### Screening crystals that contain germanium for a chosen value of the mean nearest-neighbour distance

Among 12 crystals that contain germanium, the aim is to find one with a mean nearest-neighbour distance of 2.459 Å, within 0.030 Å, calculating one candidate at a time with PBE in CP2K 2026.2.

For all candidates, the known mean atomic mass is given in the following table.

\begin{tabular}{lrr}
\hline
candidate & structure & mean atomic mass (u) \\
\hline
Hf2SiGeO8 & Pmmm & 48.8 \\
CaLi2GeO4 & I-42m & 23.8 \\
GeO2 & C222\_1 & 34.9 \\
Ti2Si3Ge & C2 & 42.1 \\
CoNiPd2Ge4 & Pm & 77.6 \\
SiGePbO6 & P2 & 44.9 \\
TiNiSiGe & Pm & 51.8 \\
SiGe2Sn & Pm & 73.0 \\
Si2GeSn3O12 & P1 & 37.6 \\
NiPtSiGe & Pmn2\_1 & 88.6 \\
GeTeO4 & Cmmm & 44.0 \\
ZrSi5Ge6 & C2 & 55.6 \\
\hline
\end{tabular}

Earlier results for crystals that contain germanium show that those with a higher mean atomic mass mostly have a larger mean nearest-neighbour distance. This guides the choice among the candidates. With GeO2 as the first candidate, the result is 1.758 Å. With the value too low, SiGe2Sn follows, having a higher mean atomic mass of 73.0 u. It gives 2.492 Å. With the value too high, ZrSi5Ge6 follows, having a lower mean atomic mass of 55.6 u. It gives 2.451 Å. With this result inside the tolerance, the search among crystals ends after three runs.